Goal: find the share of Cd replaced by Zn at which the density of K2Cd2O3 (P2_1/c) equals 4.41 g/cm³ to within 0.02 g/cm³. Method: PBEsol calculations in VASP. The available settings are 0, 25, 50, 75 and 100 %. Values between them cannot be run.

We start at 100 %. The result is 4.12 g/cm³.

The result of the first run, made at the edge of the range of settings, was below the target. This leaves settings on one side only. Of these, 75 % is run next, with the result 4.26 g/cm³.

The linear estimate from the last two runs is about 48 %. At 50 %, the nearest available setting, the result is 4.40 g/cm³.

No further runs are needed, because this value is within the tolerance. In total, the search took three runs.